**Finding the biaxial strain in the (001) plane that gives Al4AsP3 (I-42m) its target in-plane stress**

At which biaxial strain in the (001) plane does the in-plane stress of Al4AsP3 (I-42m) hit -0.921 GPa, within 0.100 GPa? We find out by running LDA calculations in CP2K 2026.2. Keep in mind that the calculations can only be done at -1, -0.5, +0.5 and +1 %.

We start at -0.5 % and get -0.654 GPa.

So far the result is too high. We know that more stretching needs more tensile stress, so that points to -1 % as the next setting. It gives -1.329 GPa.

This one does not converge on a setting. The target, -0.921 GPa, lies between what -1 % and -0.5 % give, and both are outside the tolerance. -0.5 % comes closest with -0.654 GPa. Linear interpolation suggests about -0.70 % would hit it.